The task is to find the biaxial strain in the (0001) plane at which CoRu5 (P-3m1) has a strain normal to the plane of −1.9 %, to within 0.2 %, using calculations with MACE-MPA-0 in MACE. The set of possible settings is fixed: runs can be made at -3, -1.5, +1.5 and +3 %, but not at any other value.

The first calculation, at −1.5 %, yields 0.9 %.

Since the value is too high and a crystal that is stretched in a plane usually gets thinner across it, there is no need to test settings on the other side. The next run, at +3 %, produces −1.9 %. This meets the target of −1.9 % within the tolerance, and the search is complete.